**Locating a target elastic constant C11 among crystals of space group Pm-3m that contain germanium**

The question is which of 8 crystals of space group Pm-3m that contain germanium has an elastic constant C11 of 171.7 GPa, within 4.0 GPa. The elastic constant C11 is calculated for one candidate at a time with PET-OMat-S in UPET 0.3.1. The table below lists the volume per atom for each candidate, taken from earlier calculations.

```
candidate,volume per atom (Å³)
La3AlGe,37.53
Ge,19.74
Ca3GeAs,33.41
AlFe3Ge,16.38
Ca3GeP,31.35
Ge4SeS3,20.86
Gd3AlGe,31.76
Ca3GeN,22.43
```

In earlier results for crystals of space group Pm-3m that contain germanium, the elastic constant C11 is mostly lower where the volume per atom is larger. This is used to choose the next candidate.

1. The first candidate is Ca3GeN, with an elastic constant C11 of 101.2 GPa.
2. Since the result is below the target, the next candidate has a smaller volume per atom. The choice is AlFe3Ge (16.38 Å³), which gives 241.2 GPa.
3. From a linear estimate through the last two results, the target lies near a volume per atom of 19.38 Å³. The closest remaining candidate is Ge, at 19.74 Å³, which gives 175.2 GPa.

Thus the crystal being looked for is found after three runs.